Calculations with UPET at the PET-OMAD-S level are applied to 10 sheets that contain aluminium, one at a time, to find a crystal whose in-plane Young's modulus is 30.3 N/m within 5.0 N/m. As a starting point, the mean nearest-neighbour distance of every candidate is available from earlier calculations, and these values are given in the following table.

```json
[
  {"candidate": "Al2TeSe", "mean nearest-neighbour distance (Å)": 2.55},
  {"candidate": "Al2SeS", "mean nearest-neighbour distance (Å)": 2.38},
  {"candidate": "AlB3N4", "mean nearest-neighbour distance (Å)": 1.50},
  {"candidate": "Al3BN4", "mean nearest-neighbour distance (Å)": 1.62},
  {"candidate": "Al3P2N", "mean nearest-neighbour distance (Å)": 1.96},
  {"candidate": "LiAlCl4", "mean nearest-neighbour distance (Å)": 2.33},
  {"candidate": "AlBN2", "mean nearest-neighbour distance (Å)": 1.54},
  {"candidate": "AlN", "mean nearest-neighbour distance (Å)": 1.80},
  {"candidate": "LiAlBr4", "mean nearest-neighbour distance (Å)": 2.51},
  {"candidate": "LiAlI4", "mean nearest-neighbour distance (Å)": 2.76}
]
```

Earlier results for sheets that contain aluminium show that those with a larger mean nearest-neighbour distance mostly have a lower in-plane Young's modulus, and this trend guided the choice of candidates. AlBN2 is taken as the first candidate and yields 143.7 N/m. Too high a result leads next to LiAlBr4, whose mean nearest-neighbour distance of 2.51 Å is larger, and the calculation gives 27.7 N/m. This value matches the target of 30.3 N/m within the tolerance, so this crystal is the one sought.